### Finding the biaxial strain in the (001) plane that gives Fe3PdN (Pm-3m) a desired density

To find out which biaxial strain in the (001) plane gives Fe3PdN (Pm-3m) a density of 8.73 g/cm³, within 0.02 g/cm³, we carry out a series of MACE-MPA-0 calculations in MACE. Calculations are available only at the following settings: -2.4, -1.2, 0, +1.2 and +2.4 %.

The first run, at 0 %, gives 8.47 g/cm³. With the result too low, we can rely on a simple physical fact: stretching a crystal usually lowers its density. The setting that this suggests next is -1.2 %, and it gives 8.59 g/cm³. From a linear estimate based on the last two runs, the target should be reached near -2.6 %. The closest setting we can use is -2.4 %, and it yields 8.72 g/cm³. Since this agrees with 8.73 g/cm³ within the tolerance, the search is complete after three runs.